This section describes a search for the biaxial strain in the (100) plane that brings the Fermi velocity of WMo2 (Fmmm) to 7.63 ×10⁵ m/s, within 0.01 ×10⁵ m/s. All runs use PBE in FLEUR. The set of admissible settings is restricted to -2, -1, 0, +1 and +2 %.

An initial calculation at -1 % yields 7.61 ×10⁵ m/s. This is too low. Since a single run does not show in which direction to move, a second run is made at 0 %, giving 7.54 ×10⁵ m/s. The direction of the last step was wrong. A run at -2 %, on the opposite side, yields 7.64 ×10⁵ m/s. The result matches the target within the tolerance, and the workflow stops after three runs. The setting at which the value would equal 7.63 ×10⁵ m/s exactly is, by interpolation, about -1.67 %.